We search among 10 crystals of space group R3m for one with a band gap of 1.328 eV within 0.060 eV, computing one candidate at a time with HSE06 in VASP. A relaxation with r2SCAN precedes these calculations and fixes the structures.

The candidates and their known mean atomic mass are:

```
candidate,mean atomic mass (u)
AlHgAsSe,95.37
InBAsP,57.88
ZrPbPI,114.07
In5SbP2N2,78.58
Al2In3As3P2,68.51
Bi5Sb3,176.27
In4CdP4Se,77.46
AlBP2,24.93
AlGa4N5,37.59
AlInAs2,72.91
```

Among crystals of space group R3m, a higher mean atomic mass has mostly gone together with a smaller band gap in earlier results, and the search makes use of this. Candidate one is Bi5Sb3, which yields 0.000 eV. The result lies below the target. We move to a lower mean atomic mass and choose ZrPbPI (114.07 u), which yields 0.000 eV. To raise the result, we pick InBAsP, whose mean atomic mass is lower at 57.88 u. The calculation gives 0.000 eV. Since the result is too low, we go to a lower mean atomic mass: AlBP2, at 24.93 u, gives 1.291 eV. The value meets the target of 1.328 eV within the tolerance, so this crystal is the one we want.